Target: a density of 5.968 g/cm³ ± 0.006 g/cm³ for Ca2TaAlO6 (I4/m), by adjusting the strain along [100] under uniaxial stress. Calculations: LDA, VASP 6.6.1. Runs are only possible at the settings -3, -2, -1 and 0 %.

The search begins at 0 %, with a result of 5.918 g/cm³.

The value so far is too low. Since stretching a crystal usually lowers its density, the next setting is -1 %, which gives 5.949 g/cm³.

From a linear estimate the target lies at about -1.6 %. Running at the nearest setting, -2 %, yields 5.979 g/cm³.

Neither -2 % nor -1 % gives a result within the tolerance, although the target 5.968 g/cm³ lies between them and no setting lies in between. Of the two, -2 % is closer, with 5.979 g/cm³. A linear estimate places the target at about -1.6 %.